The aim is to find the biaxial strain in the (0001) plane at which the maximum zone-centre phonon frequency without LO shift of GaCuO2 (R-3m) reaches 693.8 cm⁻¹, to within 0.8 cm⁻¹. This is answered with PBEsol calculations in VASP. Runs may be carried out at -1, 0, +1 and +2 %, and at no other settings.

At 0 %, the starting point, the result is 704.9 cm⁻¹. Too high so far. A second run, needed to establish the direction, is made at +1 % and returns 699.6 cm⁻¹. A straight line through the last two runs reaches the target at about +2.1 %. The nearest available setting is +2 %, which gives 694.0 cm⁻¹. The target is reached to within tolerance, and the search ends.